Below, the pressure is varied for MoSi2 (I4/mmm) until its volume per atom lies within 0.020 Å³ of 13.216 Å³. The calculations were done in CP2K with PBE. Keep in mind that runs exist for 0, 1.5, 3, 4.5 and 6 GPa only.

At 0 GPa, the first run gives 13.572 Å³.

At this point the result is too high. It is known that pressure lowers the volume per atom. The search therefore continues with 1.5 GPa, and the value becomes 13.474 Å³.

The last two runs, joined by a straight line, point to about 5.4 GPa. The nearest available setting is 6 GPa. It gives 13.203 Å³.

This is within the tolerance, so the search stops here.